Choice of pressure for a required minimum optical phonon frequency in Cs2CuBiCl6 (Fm-3m)

Task: find the pressure at which the minimum optical phonon frequency of Cs2CuBiCl6 (Fm-3m) reaches 36.1 cm⁻¹, within 0.4 cm⁻¹. Calculations use PBEsol in the unnamed code. Runs are possible at 0, 2, 4 and 8 GPa only.

At 0 GPa, the first calculation gives 44.3 cm⁻¹.

Run one was made at an extreme setting and came out too high. That leaves settings on one side only. 4 GPa is next, with a result of 40.7 cm⁻¹.

By a straight line through the last two results, the target lies at about 9.1 GPa. Closest setting: 8 GPa. It gives 36.3 cm⁻¹.

The target was 36.1 cm⁻¹. This result is within the tolerance, so the search stops.